**A survey of crystals of space group P4/mmm that contain tungsten in pursuit of a target lattice parameter a**

Calculations with WC in GPAW 26.7.0 are used to identify which of 8 crystals of space group P4/mmm that contain tungsten reaches a lattice parameter a of 3.270 Å, within 0.020 Å. The candidates are treated one at a time. As a guide, the following table gives the mean atomic mass of each crystal, already known.

```
candidate  mean atomic mass (u)
Ti2InW                       99
Ti2AlW                       77
Ti2CuW                       86
RuW                         142
Ti2NiW                       85
TiRh2W                      109
TiRu2W                      108
WMoGe4                       95
```

Earlier results for crystals of space group P4/mmm that contain tungsten show that those with a higher mean atomic mass mostly have a smaller lattice parameter a, and this guides the choice among the candidates.

For WMoGe4, the first crystal examined, the result is 3.308 Å. The result exceeds the target, and the search turns to a higher mean atomic mass. The choice is Ti2InW, at 99 u, which yields 3.269 Å. This is the crystal the search was meant to find, and it took two runs to reach it.